Search of crystals that contain potassium for a wanted effective electron mass

Among 9 crystals that contain potassium, which one reaches an effective electron mass of 0.50 mₑ, within 0.01 mₑ? Candidates are calculated one by one with PBE+D3(BJ) in SIESTA 5.4.2. Here is the band gap for each candidate, taken from earlier calculations:

```
candidate           band gap (eV)
K4AgAuP2 (C2/m)              1.12
KAgGeF6 (F-43m)              2.13
K2S (antifluorite)           2.57
KAgO (I4/mmm)                1.47
KSr2AsBr2 (P-6m2)            0.82
K3Ba2NaSn2O8 (P1)            1.46
K5Sr2As3 (I4/mmm)            0.36
KBaNaSnO4 (P-1)              1.31
K4IF3 (Pm-3m)                4.60
```

To pick the next candidate, it helps that earlier results for crystals that contain potassium show the effective electron mass mostly rising with the band gap: a larger band gap tends to mean a larger effective electron mass.

A first run on K3Ba2NaSn2O8 yields 0.36 mₑ. With the last result too low, K2S follows (band gap 2.57 eV, which is larger), and it gives 0.35 mₑ. Against expectation, K2S lands further from the target, which shows that band gap isn't the only factor. To bring the value up, K4IF3 is next, as its band gap is larger (4.60 eV). The result is 0.50 mₑ. Close enough: this is the crystal that was wanted.